To find which of 9 crystals of space group R-3m reached a Debye temperature of 475 K, within 10 K, candidates were calculated singly with MACE-MPA-0 in MACE 0.3.16.

The table below shows the volume per atom for every candidate, taken from earlier calculations.

| candidate | volume per atom (Å³) |
|---|---|
| CoCuS2 | 16.01 |
| HfGeO4 | 10.11 |
| Al4Ga3Tl | 19.12 |
| CaLi4ZnSn2 | 19.95 |
| MnCoS2 | 14.85 |
| CeTiS2 | 18.68 |
| ThB2C | 12.53 |
| TiAl3Co3Mo | 13.19 |
| In2Fe3Mo3 | 15.19 |

This rule held for crystals of space group R-3m in earlier results: those with a larger volume per atom mostly had a lower Debye temperature. It shaped the order of the search.

1. The search began with TiAl3Co3Mo, which gave 435 K.
2. Too low, and the search moved to a smaller volume per atom, choosing ThB2C (12.53 Å³), which gave 459 K.
3. Since the value was below the target, HfGeO4 was tried next, with a smaller volume per atom of 10.11 Å³. The result was 470 K.

That was close enough to 475 K, so this crystal was the one the search had been looking for. It took three runs.